The task is to find, among 11 crystals that contain boron, one with a minimum direct gap of 3.34 eV ± 0.20 eV. Candidates are calculated one by one with LDA in ABINIT 10.8.3. For each candidate, the volume per atom is already known from earlier calculations. The values follow.

| candidate | structure | volume per atom (Å³) |
|---|---|---|
| B3Sb2As | P3m1 | 16.05 |
| BN | Fmm2 | 8.78 |
| BNO4 | I-4 | 7.74 |
| B2AsN | P-6m2 | 12.74 |
| AlBN2 | P-6m2 | 11.87 |
| Al2BAsP2 | I-4m2 | 17.51 |
| BP | zinc blende | 11.29 |
| ScAlB2N4 | P3m1 | 8.73 |
| BAs | zinc blende | 13.24 |
| AlBN2 | P3m1 | 7.98 |
| BN | zinc blende | 5.74 |

For crystals that contain boron, earlier results link volume per atom and minimum direct gap. A larger volume per atom usually comes with a smaller minimum direct gap. The next candidate is chosen on this basis.

The first calculation, for BN (Fmm2), gives 4.45 eV.

This is above the target. A candidate with a larger volume per atom is needed, and BP (11.29 Å³) is chosen. It gives 3.44 eV.

This is the crystal sought. The search took two runs.